**TiSnPb2O6 (R3m): finding the biaxial strain in the (0001) plane that gives the wanted minimum direct gap**

The question is at which biaxial strain in the (0001) plane the minimum direct gap of TiSnPb2O6 (R3m) reaches 2.42 eV, within 0.02 eV. I answered it with calculations using PBEsol in Quantum ESPRESSO. Before these runs, all structures were relaxed with PBE. The available runs are at -2, -1, 0, +1 and +2 %, and computing at any other setting was not possible.

At 0 %, the first calculation comes out at 2.53 eV. To see which way to go from a value that is too high, a second run at +2 % is needed. It gives 2.39 eV. The target lies between the results at 0 % and +2 %, so the next run is at +1 %, in between. It gives 2.47 eV. No setting hits the target. The target of 2.42 eV lies between the results for +1 % and +2 %, two neighbouring settings, but neither is within tolerance. The closest is +2 % at 2.39 eV, and a straight line between the two results reaches the target at about +1.6 %.